Selecting from crystals of space group P4/mmm by net spin moment per atom

Sought: a crystal among 12 crystals of space group P4/mmm with a net spin moment per atom of 0.663 μB, to within 0.070 μB. Calculations use r2SCAN in the unnamed code, one candidate after another. Before these calculations, all structures had been relaxed with PBE.

The table lists the density of states near the Fermi level for each candidate, taken from earlier calculations.

\begin{tabular}{lr}
\hline
candidate & DOS within 0.2 eV of the Fermi level (states/eV per atom) \\
\hline
MnAl2Ni & 0.476 \\
YTiAl2O6 & 0.131 \\
Al2CoCu & 0.276 \\
Al2CoRh & 0.269 \\
CsLiCuF4 & 0.100 \\
Co2NiRu3 & 1.093 \\
Fe2CoPd & 0.398 \\
Ba2VBiO6 & 0.167 \\
Al2CoNi & 0.347 \\
KLaCr2O6 & 0.392 \\
FePt & 0.605 \\
Ba2MoGeO6 & 0.181 \\
\hline
\end{tabular}

Earlier results for crystals of space group P4/mmm link density of states near the Fermi level and net spin moment per atom: where the density of states near the Fermi level is higher, the net spin moment per atom is mostly larger. This rule guides the search. First up is Al2CoNi, with a result of 0.187 μB. The result is too low. Next is MnAl2Ni, whose density of states near the Fermi level is higher at 0.476 states/eV per atom, and it gives 0.673 μB. Its result matches the target of 0.663 μB within the tolerance, and the search stops after two runs.